## Finding the share of Ge replaced by Sn that gives SiGe3O8 (C2/m) a set band gap

For SiGe3O8 (C2/m), the share of Ge replaced by Sn that gives a band gap of 2.239 eV, within 0.050 eV, is sought with PBEsol calculations in VASP. Runs can be made at 0, 33.3, 66.7 and 100 % and at no other settings.

The search starts at 66.7 % and gets 1.525 eV. That is too low, and one run does not show which way to go. A second run at 100 % gives 1.271 eV. The change moved the result away from the target. At 33.3 %, on the opposite side, it is 1.778 eV. Right direction, too short a step. The next run, at 0 %, gives 2.238 eV. That meets the target of 2.239 eV within tolerance. The search stops here, after four runs.